## Matching a target band gap among crystals that contain germanium

To find which of 12 crystals that contain germanium came to a band gap of 1.2 eV, within 0.1 eV, candidates were calculated singly in Quantum ESPRESSO 7.5 with optB88-vdW. The calculations used structures previously relaxed with PBEsol. Each candidate's mean atomic mass had been known before the search and is given here.

```json
[
  {"candidate": "GePb4Te4Se", "structure": "R3m", "mean atomic mass (u)": 149.08},
  {"candidate": "Ni4SiGe", "structure": "Pmc2_1", "mean atomic mass (u)": 55.91},
  {"candidate": "HfSi2GeSn2N8", "structure": "Cm", "mean atomic mass (u)": 46.91},
  {"candidate": "Si9Ge", "structure": "I-4m2", "mean atomic mass (u)": 32.54},
  {"candidate": "GeO2", "structure": "P6_3/mmc", "mean atomic mass (u)": 34.88},
  {"candidate": "GeSnAs2", "structure": "I-42d", "mean atomic mass (u)": 85.30},
  {"candidate": "Ti3GeO8", "structure": "P3m1", "mean atomic mass (u)": 28.69},
  {"candidate": "Si11Ge3", "structure": "Imm2", "mean atomic mass (u)": 37.63},
  {"candidate": "Ba4GeTe4Se", "structure": "R3m", "mean atomic mass (u)": 121.13},
  {"candidate": "SiGe2Pb", "structure": "R3m", "mean atomic mass (u)": 95.14},
  {"candidate": "GePb5C4", "structure": "R3m", "mean atomic mass (u)": 115.67},
  {"candidate": "TiGeO4", "structure": "P6_3mc", "mean atomic mass (u)": 30.75}
]
```

Earlier results for crystals that contain germanium showed that those with a higher mean atomic mass mostly had a smaller band gap, and this guided the choice of candidates. First, Ba4GeTe4Se was taken, giving a band gap of 0.8 eV. The value lay below the target, so GePb5C4, with a lower mean atomic mass (115.67 u), followed. It gave 0.0 eV. For GePb5C4, the result departed from the target in spite of its mean atomic mass, so the rule of thumb did not fully hold. To raise the value, GeSnAs2 was calculated next, its mean atomic mass being 85.30 u and thus lower. The result was 0.0 eV. To raise the value, Ni4SiGe was calculated next, its mean atomic mass being 55.91 u and thus lower. The result was 0.0 eV. A candidate with a lower mean atomic mass was needed because the result was too low. Ti3GeO8, with 28.69 u, gave 3.6 eV. Taking a linear estimate through the two latest results, the target corresponded to a mean atomic mass of about 46.84 u. HfSi2GeSn2N8 came nearest with 46.91 u and gave 1.2 eV. As this crystal met the target of 1.2 eV, it was taken as the result of the search.